## Screening crystals of space group Pn-3m for a given formation energy

Here 8 crystals of space group Pn-3m are screened for a formation energy of 0.23 eV/atom, within 0.02 eV/atom. The formation energy of each candidate is computed separately with LDA in CP2K 2026.2. The table below gives the known mean atomic mass for every candidate.

```
candidate	mean atomic mass (u)
Cd3Sb2	116.2
Zn3Sb2	87.9
Zn3P2	51.6
Mg3Sb2	63.3
Cd3P2	79.8
Sn3P2	83.6
Hg3Sb2	169.1
Mg3P2	27.0
```

Earlier results for crystals of space group Pn-3m show that those with a higher mean atomic mass mostly have a higher formation energy. This guides the choice of candidates.

The first candidate, Cd3Sb2, gives 0.19 eV/atom. A result that is too low calls for a higher mean atomic mass. The candidate Hg3Sb2 has 169.1 u. It yields 0.23 eV/atom. The target was 0.23 eV/atom, and this result lies within the tolerance. This crystal is therefore the one that was sought.